For Os (hcp), the pressure is changed until the density is 22.887 g/cm³, within 0.020 g/cm³. All runs are done with PBEsol in CP2K 2026.2. Only the values 0, 1.5, 3, 4.5 and 6 GPa can be sampled in the calculations.

The search begins at 0 GPa, which gives 22.725 g/cm³. The last value was too low. It is known that pressure raises the density. This points to 3 GPa as the next setting. The run gave 22.878 g/cm³. This value is close enough to the target. The search is complete after two runs.